The goal is a mean nearest-neighbour distance of 2.2594 Å for TaNbC2 (P-6m2), within 0.0010 Å, by adjusting the biaxial strain in the (0001) plane. The runs below were done with PET-OMat-S in UPET. Only the following settings can be run: -2.4, -1.6, -0.8 and 0 %.

I started at 0 %, which gives 2.2734 Å.

The value so far is too high. Since stretching a crystal usually moves its atoms apart, the next setting to try is -1.6 %, which gives 2.2594 Å.

So -1.6 % does the job, giving 2.2594 Å. That took two runs altogether.